Our task is to find the share of In replaced by Al that brings the entropy at 298 K of InAs (zinc blende) to 39.1 J/(K·mol of atoms), within 0.6 J/(K·mol of atoms). Each trial is a calculation with PET-OMAD-S, run in UPET. Only a fixed set of settings can be run: 0, 25, 50, 75 and 100 %.

We start at 50 %. The result is 34.1 J/(K·mol of atoms).

Too low. Since one run gives no direction, the next run is at 100 %, and it yields 28.1 J/(K·mol of atoms).

From the last two points, a straight line predicts the target at roughly 8 %. At 0 %, the nearest available setting, we get 39.2 J/(K·mol of atoms).

That value is near enough to the target, so we stop after three runs.

The table below lists every run described above, in the order in which it was made.

```
share replaced (%),entropy at 298 K (J/(K·mol of atoms))
50,34.1
100,28.1
0,39.2
```